### Screening crystals of space group Immm for a target net spin moment per atom

Search among 12 crystals of space group Immm for a net spin moment per atom of 1.95 μB, within 0.07 μB. Method: PBEsol in Quantum ESPRESSO 7.5, one candidate per run. The density of states near the Fermi level of each candidate is known from earlier calculations:

| candidate | DOS within 0.2 eV of the Fermi level (states/eV per atom) |
|---|---|
| Ti4CrN5 | 0.42 |
| Mn3Al4 | 0.71 |
| Mn3Ga4 | 0.69 |
| Mn3B4 | 0.63 |
| Zr4CrN5 | 0.33 |
| Cr3CN2 | 0.79 |
| Zr2Ti2CrN5 | 0.39 |
| Mn2CrSe3 | 0.48 |
| Sc3FeC4 | 0.38 |
| Sr3Mn2O5 | 0.17 |
| Ni2Au | 1.65 |
| Fe2Pd | 0.86 |

Among crystals of space group Immm, a higher density of states near the Fermi level mostly goes with a larger net spin moment per atom, according to earlier results. The search uses this.

1. The first candidate is Mn3Ga4, with a net spin moment per atom of 1.09 μB.
2. The value is too low. Fe2Pd, with a higher density of states near the Fermi level of 0.86 states/eV per atom, comes next and gives 1.99 μB.

With a target of 1.95 μB, this crystal meets the criterion, and no further crystals are needed.